For In2SbAs (P-6m2), the pressure that brings the lattice parameter c to 21.6257 Å within 0.0200 Å was sought through calculations with PET-MAD-S 1.6 in UPET. Runs are restricted to the settings 0, 1, 2, 3 and 4 GPa.

A first run was made at 4 GPa and gave 21.2666 Å. Because pressure usually shortens the lattice parameters, a value that is too low indicates on which side the next setting should lie. Accordingly, 3 GPa was tried, with a result of 21.3382 Å. A linear estimate from the last two runs places the target near -1.0 GPa. The run was made at 0 GPa, the closest setting available, and gave 21.6158 Å. The target of 21.6257 Å was thus met within the tolerance, and no further runs were made.